# Finding the pressure that gives Au (fcc) a target Fermi velocity

For Au (fcc), we search for the pressure that gives a Fermi velocity of 13.69 ×10⁵ m/s within 0.02 ×10⁵ m/s, using TPSS in VASP 6.6.1. A run is possible at 0, 2, 4 and 8 GPa, and at no setting in between or beyond.

Starting at 0 GPa, the calculation gives 13.53 ×10⁵ m/s. A value that is too low at the outermost setting leaves only one direction open. The search therefore tries 4 GPa next and obtains 13.63 ×10⁵ m/s. A straight line through the last two runs reaches the target at about 6.4 GPa. The nearest available setting is 8 GPa, which gives 13.73 ×10⁵ m/s. No setting meets the target. The results at 4 GPa and 8 GPa, two neighbouring settings, bracket 13.69 ×10⁵ m/s, but neither lies within the tolerance. The closest is 8 GPa, with 13.73 ×10⁵ m/s, and a straight line between the two results reaches the target at about 6.4 GPa.